At what thickness of a hydrogen-capped film with (001) faces does the electron affinity of Ge (P4_32_12) reach 3.44 eV, within 0.04 eV? Calculations with PBE in GPAW 26.7.0 answer this. Calculations can be done for 3.6, 5.4, 7.2 and 9 Å and for no other setting.

We start at 3.6 Å and get 3.06 eV. The value from the first run is too low. That run used an extreme setting, so every remaining setting lies on one side. We try 7.2 Å next and get 3.75 eV.

The target is crossed somewhere between 3.6 Å and 7.2 Å. A run at 5.4 Å gives 3.44 eV. Close enough to the target of 3.44 eV. The search ends after three runs.